For SiC (P6_3mc), the maximum zone-centre phonon frequency without LO shift is to be brought to 1043.6 cm⁻¹, within 0.5 cm⁻¹, by varying the strain along [1-100] under uniaxial stress. Calculations with Vashishta in LAMMPS supply the values. Only the settings 0, +0.8, +1.6 and +2.4 % can be computed.

At 0 %, the starting point, the result is 1047.1 cm⁻¹. A value too high at the extreme setting leaves settings on one side only. Of these, +1.6 % comes next. Its result is 1040.1 cm⁻¹.

By a linear estimate from the two most recent runs, the target lies at about +0.80 %. At +0.8 %, the nearest available setting, the result is 1043.7 cm⁻¹. The search ends here, after three runs. The result is within the tolerance.